Selecting a crystal by volume per atom among crystals of space group R-3m that contain chlorine

The aim is to find, among 15 crystals of space group R-3m that contain chlorine, one with a volume per atom of 27.3 Å³, within 1.0 Å³. Candidates are calculated one at a time with PBE in VASP 6.6.1. The table lists the mean atomic mass of each candidate, which is already known.

| candidate | mean atomic mass (u) |
|---|---|
| Zr2Cl | 73 |
| Ca2Cl | 39 |
| K2ICl | 60 |
| Rb3SrCl | 76 |
| InTe2Cl | 101 |
| Cl | 35 |
| MgFeCl2 | 38 |
| CdCl3 | 55 |
| Zn3Cl2 | 53 |
| Rb2BrCl | 72 |
| Li2ClF | 17 |
| Na2ClF | 25 |
| Al2Cl2F | 29 |
| Mg2NCl | 25 |
| Mg2Cl3 | 31 |

Earlier results for crystals of space group R-3m that contain chlorine show that those with a higher mean atomic mass mostly have a larger volume per atom, and this guides the choice.

First, Rb2BrCl is calculated, giving 40.4 Å³. Since the result is too high, CdCl3 is chosen for its lower mean atomic mass (55 u). It gives 27.6 Å³. With the target of 27.3 Å³ met within the tolerance, this crystal is the one that was looked for.